Using MACE with MACE-MPA-0+D3(BJ), candidates from 14 crystals of space group P3m1 are calculated one by one until one has a maximum zone-centre phonon frequency without LO shift of 511 cm⁻¹ within 20 cm⁻¹. From earlier calculations, each candidate has a known bulk modulus:

| candidate | bulk modulus (GPa) |
|---|---|
| Ga2In2TeSe3 | 28.3 |
| ScInN2 | 116.8 |
| Mg2Cd4SeS5 | 55.6 |
| ScAlGaN3 | 236.6 |
| ScAlSe3 | 40.9 |
| Al6SbAs5 | 84.2 |
| AlIn2AsP2 | 74.5 |
| MgZnCdS3 | 63.4 |
| Zn2TeSe | 54.4 |
| BeCdSeS | 66.4 |
| BiSbTe2 | 40.2 |
| Ga5InAs6 | 69.0 |
| CuSbPBr | 49.0 |
| YScAlN3 | 193.3 |

Earlier results for crystals of space group P3m1 show that those with a higher bulk modulus mostly have a higher maximum zone-centre phonon frequency without LO shift. This guides the choice.

For Ga2In2TeSe3, the first candidate, the maximum zone-centre phonon frequency without LO shift is 268 cm⁻¹. That is too low, so a crystal with a higher bulk modulus is next: ScInN2, whose bulk modulus is 116.8 GPa. It gives 519 cm⁻¹. The search ends here, after two runs: this crystal meets the target, 511 cm⁻¹.